**Setting the volume per atom of TaNbW2As8 (Cm): a search over biaxial strain in the (100) plane**

Search over biaxial strain in the (100) plane for TaNbW2As8 (Cm). Goal: volume per atom 17.10 Å³ ± 0.03 Å³. Each run uses r2SCAN in VASP 6.6.1. The available settings are limited to -3, -2, -1 and 0 %.

Run 1 at −1 % yields 17.35 Å³. Stretching a crystal usually gives it more volume. With the value too high, the next run uses −3 % and gives 16.88 Å³. By a linear estimate the target lies at about −2.1 %. The next run is at the nearest available setting, −2 %: 17.11 Å³. The target is 17.10 Å³, and this result is within tolerance. The search ends after three runs.